Calculations with SevenNet-l3i5 in SevenNet were used to find the thickness of a film with (110) faces that brought the mean nearest-neighbour distance of ZnNi (P4/mmm) to 2.5019 Å, within 0.0008 Å. Runs were possible only at 5.8, 7.7, 9.6 and 11.5 Å.

Run 1 was made at 11.5 Å and gave 2.5043 Å. The first run had used a setting at one end of the range, and its result was too high. Only settings on one side were left, so 7.7 Å came next. It gave 2.4974 Å.

The results at 7.7 Å and 11.5 Å lay on either side of the target. A run at 9.6 Å, between the two, gave 2.5024 Å. This result was close enough to the target of 2.5019 Å, within the tolerance, and the search was finished.